Which of 9 crystals of four elements has a mean nearest-neighbour distance of 1.8101 Å, within 0.0300 Å? The mean nearest-neighbour distance is calculated with SevenNet-0 in SevenNet, one candidate at a time. The candidates and their known mean atomic masses:

```
candidate            mean atomic mass (u)
Y2Si3N4O3 (P-42_1m)                 30.51
Y6ScInN8 (C2/m)                     50.33
LiLaW2O8 (I-4)                      53.46
TiNiSiGe (Pm)                       51.82
Al5CoNi2Ru (Pmm2)                   45.81
Ti2SiSnO8 (I-4m2)                   30.88
LuPb2AsS6 (P4/mmm)                  85.67
Ag2HgGeSe4 (I-42m)                 100.61
TaW2MoC4 (Pmm2)                     86.58
```

Among crystals of four elements, a higher mean atomic mass has mostly gone with a larger mean nearest-neighbour distance in earlier results. The search uses this as a guide.

The search starts with LiLaW2O8, which gives 1.9383 Å.

The result exceeds the target. Next comes Al5CoNi2Ru, whose mean atomic mass is lower at 45.81 u. Result: 2.4044 Å.

Al5CoNi2Ru moved the value away from the target. The mean atomic mass is therefore not the only factor, and the search continues. Since the value is above the target, the search moves to a lower mean atomic mass. Y2Si3N4O3, at 30.51 u, yields 1.8038 Å.

With this result inside the tolerance, the crystal is identified and the search is complete after three runs.